Finding the biaxial strain in the (001) plane that gives MgGeO3 (C2/m) a target density

This search looks for the biaxial strain in the (001) plane at which MgGeO3 (C2/m) reaches a density of 4.447 g/cm³, within 0.010 g/cm³. I ran the calculations with rigid-ion Morse in LAMMPS 22 Jul 2025. In this setup, runs are possible only at -2, -1, 0, +1 and +2 %.

The first run, at 0 %, gave 4.345 g/cm³.
The value so far is too low. Since stretching a crystal usually lowers its density, I moved to -1 %, which gave 4.411 g/cm³.
A straight line through the last two runs reaches the target at about -1.5 %. The nearest available setting is -2 %, which gave 4.476 g/cm³.
I found no setting that gives 4.447 g/cm³ within the tolerance. The settings -2 % and -1 % are adjacent, and their results lie on either side of the target without reaching it. Of the two, -2 % comes closest with 4.476 g/cm³. Interpolating linearly, the target would be reached at about -1.6 %.